### In2Ge2O7 (Fd-3m): share of Ge replaced by Si required for a specified volume per atom

For In2Ge2O7 (Fd-3m), the share of Ge replaced by Si is varied until the volume per atom reaches 9.8 Å³ within 0.1 Å³. All runs use SevenNet-0+D3(BJ) in SevenNet. Runs are available only at the following settings: 0, 25, 50, 75 and 100 %.

The search starts at 50 %, where the result is 10.3 Å³.

With one result too high and no direction known, the next run goes to 100 %. It gives 9.7 Å³.

The search ends at 100 %, where the result of 9.7 Å³ is within the tolerance.

Between the runs, interpolation gives about 91.7 % for exactly 9.8 Å³.